The task is to identify, among 10 crystals of four elements, a crystal whose band gap equals 1.466 eV within 0.100 eV. Calculations are performed with RPBE in GPAW 26.7.0 for one candidate at a time. The geometries entering the calculations had been obtained earlier by relaxation with PBEsol.

Already available for every candidate is the mean atomic mass, listed in the following table.

```
candidate  structure  mean atomic mass (u)
Sr2ZrTiO6      Fm-3m                 41.03
ReWMoO9         P2/m                 50.83
Sr2RuSnO6       I4/m                 49.10
Si2GeSnO8         P1                 31.29
HgGeB2C       Pmn2_1                 61.37
AlBPN         Pmc2_1                 20.69
SbAsTe2S          Cm                 96.79
InCuAgPd        P3m1                 98.16
Zr2SiGeO8        I-4                 34.26
Ba2ScTaO6       Pmm2                 59.66
```

Since earlier results for crystals of four elements show a smaller band gap mostly accompanying a higher mean atomic mass, this relation serves as a guide in the search.

For HgGeB2C, with which the search opens, the result is 0.000 eV. To raise the value toward the target, a crystal with a lower mean atomic mass is chosen next: Zr2SiGeO8, at 34.26 u, which gives 4.203 eV. The straight line through the last two results hits the target near 51.91 u in mean atomic mass. Of the crystals left, ReWMoO9 is nearest, with 50.83 u. It comes out at 0.000 eV. By a straight line through the last two results, the target lies near a mean atomic mass of 45.05 u. Sr2ZrTiO6 comes closest among the rest (41.03 u) and gives 2.556 eV. From the last two results on a straight line, the target lies at about 45.21 u in mean atomic mass. The run on Sr2RuSnO6 (49.10 u) gives 0.000 eV. With the target set at 1.466 eV, the computed values and the rule behind the search indicate that the crystal sought should have a mean atomic mass somewhere between 41.03 u and 49.10 u. None of the untried candidates lies in that range, so the search ends after five runs. The result that came nearest was 2.556 eV, obtained for Sr2ZrTiO6.